### Matching the volume per atom of Fe3Co3Pb2C2 (Pmmm) to a target by changing the biaxial strain in the (100) plane

This section finds the biaxial strain in the (100) plane that gives Fe3Co3Pb2C2 (Pmmm) a volume per atom of 11.58 Å³. The tolerance is 0.01 Å³. PBEsol calculations in Quantum ESPRESSO 7.5 are used. Runs are possible only at 0, +0.5, +1 and +1.5 %.

The first run, at 0 %, gives 11.49 Å³.

The last result is too low, and stretching a crystal usually gives it more volume. The next setting is +1 %. It yields 11.65 Å³.

From a straight line through the last two points, the target lies at about +0.56 %. The run at +0.5 % gives 11.57 Å³.

That is close enough to 11.58 Å³. No further runs are needed.